Which of 13 crystals of space group I-42m has a volume per atom of 11.38 Å³, within 0.60 Å³? The volume per atom is calculated with MACE-MPA-0 in MACE 0.3.16, one candidate at a time. The known mean atomic masses of the candidates are listed below.

| candidate | mean atomic mass (u) |
|---|---|
| Ba6SiSnO10 | 63 |
| Zr3GeO8 | 40 |
| Cu3PTe4 | 92 |
| SrTi2SnO6 | 40 |
| GaAgHg2Te4 | 136 |
| ZnAu2SnS4 | 88 |
| Cu2HgSnSe4 | 95 |
| La4Mn2FeCoSn4 | 105 |
| ZnCd3S4 | 66 |
| HfAu4S4 | 122 |
| CaCu2SnSe4 | 75 |
| ZrHf2TiO8 | 52 |
| Li3PS4 | 23 |

Within crystals of space group I-42m, mean atomic mass and volume per atom mostly rise together in earlier results, with a higher mean atomic mass giving a larger volume per atom. This guides which candidate comes next.

The search starts with La4Mn2FeCoSn4, which gives 25.52 Å³. Since the value is too high, Zr3GeO8 follows, with its lower mean atomic mass of 40 u. The result is 11.41 Å³. Its result matches the target of 11.38 Å³ within the tolerance, and the search stops after two runs.